The biaxial strain in its plane at which the minimum direct gap of WMo3S8 (single layer) reaches 1.843 eV, within 0.020 eV, is sought. It is determined by calculations with LDA in GPAW 26.7.0. Calculations are available only at the settings 0, +0.8, +1.6 and +3.2 %.

The first run, at +0.8 %, gives 1.761 eV. This is too low. Since one run does not show which direction to take, a second run is made at +3.2 %, giving 1.511 eV. A linear estimate from the last two results places the target near +0.01 %. The closest setting available is 0 %, which yields 1.830 eV. Agreement with the target within the tolerance is reached, and the search is closed, three runs having been made.